### Choosing from crystals of space group C222 by effective electron mass

The target is an effective electron mass of 0.587 mₑ, within 0.030 mₑ, among 14 crystals of space group C222. Each candidate's effective electron mass is calculated in turn with r2SCAN in VASP 6.6.1.

Below is the band gap of each candidate, taken from earlier calculations.

| candidate | band gap (eV) |
|---|---|
| HfSi2GeO8 | 4.3 |
| Zn6Te4SeS | 1.6 |
| Zr2HfSnO8 | 4.7 |
| MgCdHgTe3 | 1.0 |
| HfSn3O8 | 3.2 |
| Si2CO6 | 6.7 |
| Hf3SnO8 | 4.8 |
| Zn2BeF6 | 5.6 |
| MgZnCd3Te4Se | 1.4 |
| Al4GaInAs6 | 1.7 |
| Ge3Sn9O16 | 1.8 |
| ZrHf2SiO8 | 4.5 |
| ZrHf3O8 | 4.8 |
| Ga4B2SbAsP4 | 0.4 |

Earlier results for crystals of space group C222 show that those with a larger band gap mostly have a larger effective electron mass. I used this to choose the candidates. I started with Ga4B2SbAsP4. Its effective electron mass comes out as 0.314 mₑ. The result is below the target, so I took Ge3Sn9O16, with a larger band gap of 1.8 eV. It gives 0.509 mₑ. Below the target. HfSn3O8 has a larger band gap, 3.2 eV, and gives 0.337 mₑ. Contrary to expectation from band gap, the result for HfSn3O8 lies further from the target. The search continues with another candidate. Since the value is too low, the next choice is Hf3SnO8, whose band gap is larger at 4.8 eV. The result is 0.756 mₑ. A straight line through the last two results puts the target at a band gap of about 4.2 eV. Of those left, HfSi2GeO8 comes nearest (4.3 eV), and it gives 0.596 mₑ. That meets the target of 0.587 mₑ, and the search stops after five runs.